We want to know at which share of Te replaced by S the lattice parameter c of ZnTe (wurtzite) comes to 6.564 Å, allowing 0.040 Å either way. HSE06 calculations in VASP will tell us. Keep in mind that runs exist for 0, 16.7, 66.7, 83.3 and 100 % only.

We start at 100 % and get 6.276 Å. With 83.3 %, the next run gives 6.414 Å. This is the only direction left, because the first run used the last setting at one end of the range and its value was too low.

Drawing a straight line through the last two results, we expect the target at about 65 %. We run at the closest available setting, 66.7 %, and get 6.549 Å. With 6.549 Å at 66.7 %, the target of 6.564 Å is met after three runs.